## A wanted heat capacity at 300 K among crystals with the half-Heusler structure that contain tin

I look for a heat capacity at 300 K of 23.66 J/(K·mol of atoms), within 0.05 J/(K·mol of atoms), among 8 crystals with the half-Heusler structure that contain tin. Each candidate is calculated separately with PBEsol in VASP. Earlier calculations give the mean nearest-neighbour distance of each candidate:

| candidate | mean nearest-neighbour distance (Å) |
|---|---|
| MgAgSn | 2.79 |
| TiPtSn | 2.66 |
| ZrNiSn | 2.63 |
| LiInSn | 2.89 |
| MgAuSn | 2.78 |
| TiNiSn | 2.54 |
| MgCuSn | 2.67 |
| LuZnSn | 2.78 |

For crystals with the half-Heusler structure that contain tin, I know from earlier results that the heat capacity at 300 K is mostly higher when the mean nearest-neighbour distance is larger. I pick candidates accordingly.

The first calculation, for TiNiSn, gives 23.27 J/(K·mol of atoms). Below target. The next choice is ZrNiSn, with a larger mean nearest-neighbour distance of 2.63 Å, giving 23.67 J/(K·mol of atoms). That is the crystal sought. I needed two runs to find it.